The aim is to find which of 14 crystals of space group Fm-3m has a mean nearest-neighbour distance of 2.6629 Å, within 0.0600 Å. The mean nearest-neighbour distance is calculated for one candidate at a time, with PBE in ABINIT 10.8.3.

The following table lists the mean atomic mass, which is known for every candidate.

<table>
<tr><th>candidate</th><th>mean atomic mass (u)</th></tr>
<tr><td>K3Bi</td><td>81.57</td></tr>
<tr><td>GaPb3</td><td>172.83</td></tr>
<tr><td>YCd3</td><td>106.53</td></tr>
<tr><td>NaAsF6</td><td>26.49</td></tr>
<tr><td>HfTiPb2O6</td><td>73.68</td></tr>
<tr><td>Ta3V</td><td>148.45</td></tr>
<tr><td>Li3Bi</td><td>57.45</td></tr>
<tr><td>LiScAg2Cl6</td><td>48.03</td></tr>
<tr><td>Sr2AlSbO6</td><td>42.00</td></tr>
<tr><td>SrV2O6</td><td>31.72</td></tr>
<tr><td>NaPF6</td><td>20.99</td></tr>
<tr><td>NaSbF6</td><td>32.34</td></tr>
<tr><td>NbIn3</td><td>109.34</td></tr>
<tr><td>Ca6TiO8</td><td>27.76</td></tr>
</table>

Within crystals of space group Fm-3m, earlier results show a trend. Those whose mean atomic mass is higher mostly have a mean nearest-neighbour distance that is larger. This trend guides which candidate is taken next.

The first calculation is for Sr2AlSbO6. It yields a mean nearest-neighbour distance of 2.1073 Å. A result that is too low calls for a higher mean atomic mass. The candidate K3Bi has 81.57 u. It yields 3.7788 Å. A straight line through the last two results puts the target at a mean atomic mass of about 55.15 u. Of the crystals left, Li3Bi comes nearest (57.45 u) and gives 2.9120 Å. Line through the last two results: mean atomic mass ≈ 50.52 u. Nearest candidate left is LiScAg2Cl6 at 48.03 u. It gives 2.6668 Å. The target was 2.6629 Å, and this result lies within the tolerance. This crystal is therefore the one that was sought.